Control of the change in volume per atom of Li2AuSn (F-43m) by pressure

At which pressure does the change in volume per atom of Li2AuSn (F-43m) reach -6.532 %, within 0.300 %? We answer this with PBEsol calculations in GPAW. Calculations are available only at 1.5, 3, 4.5 and 6 GPa.

A first calculation at 3 GPa yields -4.026 %. The result lies above the target. To find the direction, we calculate at 6 GPa and obtain -7.265 %. With the target enclosed by 3 GPa and 6 GPa, the next run is at 4.5 GPa. The result is -5.725 %. Settings 4.5 GPa and 6 GPa are neighbours whose results enclose the target of -6.532 %. Neither is within tolerance, so no setting qualifies. The closest result, -7.265 %, comes from 6 GPa. A linear estimate places the target at about 5.3 GPa.